**Finding the biaxial strain in the (001) plane that gives Cu3AuSn4 (Pmma) its target mean nearest-neighbour distance**

We want the biaxial strain in the (001) plane at which the mean nearest-neighbour distance of Cu3AuSn4 (Pmma) comes to 2.656 Å, give or take 0.003 Å. Calculations with PBEsol in VASP should tell us. We can run the calculations at -2, -1, 0, +1 and +2 % and at no other settings.

Our first run is at 0 %. It comes out at 2.638 Å. So far the result is too low. We know that stretching a crystal usually moves its atoms apart, so that points to +1 % as the next setting. It gives 2.654 Å. That is inside the tolerance, so the search stops here after two runs.